Target: a mean nearest-neighbour distance of 2.6243 Å (within 0.0008 Å) for Hf3Se5S (single layer). The biaxial strain in its plane is varied and each setting is calculated with SevenNet-l3i5+D3(BJ) in SevenNet 0.13.0. The entries for this crystal cover 0, +0.8, +1.6 and +2.4 % and no other settings.

A first calculation at 0 % yields 2.6138 Å. The current result is too low, and stretching a crystal usually moves its atoms apart. The search therefore moves to +1.6 %. This gives 2.6245 Å. This satisfies the tolerance. No more settings are tried.